This page tracks a search for the share of Al replaced by In that brings the longitudinal speed of sound of AlP (zinc blende) to 5.0 km/s within 0.2 km/s, with each run done in tblite 0.8.0 at the GFN1-xTB level. Only the settings 0, 25, 50 and 100 % are available for runs, so the search is limited to these.

The search begins at 50 %, where the value is 5.5 km/s. Since the value is too high and one point alone gives no direction, we try 0 % next, which yields 7.2 km/s. That was the wrong direction. Going back to the other side, at 100 %, gives 4.7 km/s. We have to stop here without a match. The settings 50 % and 100 % sit next to each other, and their results bracket the target of 5.0 km/s, but both miss it by more than the tolerance allows. The better one is 100 %, at 4.7 km/s, and a straight line between them crosses the target near 81 %.